The question here is at which strain along [111] under uniaxial stress the maximum atomic spin moment of TiCo3 (Cu3Au type) reaches 0.195 μB, within 0.001 μB, and calculations with PBEsol+SOC in VASP are used to answer it. All structures had first been relaxed with PBEsol, and the present calculations were carried out on these relaxed structures. The calculations, however, can be carried out only at the settings -1.5, -0.75, 0, +0.75 and +1.5 %, and the answer must therefore be sought among these values.

A first calculation at 0 % yields 0.895 μB.

The value so far lies above the target, but one run alone does not reveal the direction in which to move, so a second is made at +0.75 %, giving 0.960 μB.

As the result has moved away from the target, the search turns back to −0.75 %, on the other side, where the result is 0.198 μB.

The last step went the right way but not far enough, so the next run goes further, to −1.5 %. It gives 0.195 μB.

The run at −1.5 % gives 0.195 μB, which lies within the tolerance, so −1.5 % is the answer.

Taken together, the runs form the sequence set out in the following table.

```
strain (%)  max. spin moment of an atom (μB)
0                                      0.895
0.75                                   0.960
−0.75                                  0.198
−1.5                                   0.195
```